Calculations with PBE in VASP 6.6.1 are performed on one candidate at a time to find which of 12 films with (001) faces that contain carbon has a density of states near the Fermi level of 0.362 states/eV per atom, within 0.020 states/eV per atom. Values of the mean nearest-neighbour distance are available from earlier calculations for all candidates and are collected in the table below.

```
candidate        crystal structure                     film  mean nearest-neighbour distance (Å)
VC(001)                  rock salt                   14.6 Å                                2.025
TaC(001)                         –  13 Å, Ta at the surface                                2.184
HfTaWC3(001)                     –   10 Å, W at the surface                                2.187
Zr3CN2(001)                 I4/mmm                   20.9 Å                                2.282
ZrHfC2(001)                      –   9 Å, Zr at the surface                                2.288
HfTa2C3(001)                     –  10 Å, Ta at the surface                                2.212
HfC(001)                         –   9 Å, Hf at the surface                                2.273
Ta4Nb2V3C9(001)                  –  14 Å, Nb at the surface                                2.132
HfNbC2(001)                      –   9 Å, Nb at the surface                                2.186
La2SiC3(001)                     –  13 Å, Si at the surface                                1.889
HfTaAlC3(001)                    –  10 Å, Al at the surface                                2.169
Hf3CN2(001)                 I4/mmm                   20.7 Å                                2.251
```

The choice of candidates was guided by earlier results for films with (001) faces that contain carbon, according to which those with a larger mean nearest-neighbour distance mostly show a lower density of states near the Fermi level.

For ZrHfC2(001), the first crystal calculated, the density of states near the Fermi level comes out as 0.160 states/eV per atom. To raise the result, a crystal with a smaller mean nearest-neighbour distance is selected: Ta4Nb2V3C9(001) (2.132 Å). Its calculation yields 0.580 states/eV per atom. A linear estimate from the two most recent results suggests a mean nearest-neighbour distance of roughly 2.213 Å. The closest candidate left is HfTa2C3(001), at 2.212 Å, which yields 0.360 states/eV per atom. This crystal meets the target within the tolerance and is thus the one being looked for.